You wanted to know at which pressure MgSe (rock salt) has a density of 4.335 g/cm³, to within 0.020 g/cm³. I ran PBEsol in ABINIT 10.8.3 at several settings to find out. Keep in mind that the calculations can only be done at 0, 1.5, 3, 4.5 and 6 GPa.

The first run, at 4.5 GPa, gave 4.503 g/cm³. With the current value too high, and given that pressure raises the density, the sensible next step was 1.5 GPa. It produced 4.330 g/cm³. Since that falls inside the tolerance, no further runs were needed. In total it took two runs.